## Screening crystals of space group P3m1 by effective hole mass

There are 10 crystals of space group P3m1 to choose from, and the goal is an effective hole mass of 0.200 mₑ within 0.020 mₑ. Candidates are calculated in turn with WC in SIESTA 5.4.2.

The band gap of each candidate is already known from earlier calculations:

```
candidate   band gap (eV)
MgPb2Se2S           0.447
Al2Ga3InP6          0.945
ZnBeTeSe            1.392
ZnPbSeS             0.720
CuAsS2              0.541
LaScO3              3.532
MgZnCdS3            1.785
Mg5HgSe2S4          1.364
Cd8Se3S5            0.680
CaMg2BiP            0.604
```

Among crystals of space group P3m1, a larger band gap has mostly gone with a larger effective hole mass in earlier results, so the next candidate is chosen accordingly. The first candidate is MgZnCdS3, with an effective hole mass of 0.446 mₑ. Too high. The next candidate is Mg5HgSe2S4, whose band gap is smaller at 1.364 eV, and it gives 0.446 mₑ. The result is above the target, so I moved to a crystal with a smaller band gap, namely Al2Ga3InP6 at 0.945 eV. It gives 0.319 mₑ. Linearly, the last two results point to a band gap near 0.552 eV. The next candidate is CuAsS2, whose band gap of 0.541 eV is nearest, and it gives 0.325 mₑ. CuAsS2 broke the rule of thumb and moved the result away from the target, so more than the band gap is involved. The search continues. To bring the value down, the next candidate has a smaller band gap: MgPb2Se2S (0.447 eV). The result is 0.203 mₑ. This is close enough to 0.200 mₑ, and the search ends here after five runs.